Adjustment of thickness of a film with (11-20) faces to reach the required density of states near the Fermi level of ZrHfN2 (P-6m2)

Objective: find the thickness of a film with (11-20) faces at which the density of states near the Fermi level of ZrHfN2 (P-6m2) reaches 0.458 states/eV per atom, within 0.002 states/eV per atom. Method: r2SCAN calculations in VASP. Only the settings 4.7, 6.3, 7.9 and 9.4 Å can be run.

Starting at 6.3 Å, the calculation gives 0.461 states/eV per atom. Since the result exceeds the target and a single point gives no direction, a probe at 9.4 Å follows. It returns 0.413 states/eV per atom. Results at 6.3 Å and 9.4 Å bracket the target. The next run is at 7.9 Å, which lies between them, and gives 0.457 states/eV per atom. This is within tolerance of the target, and the search ends.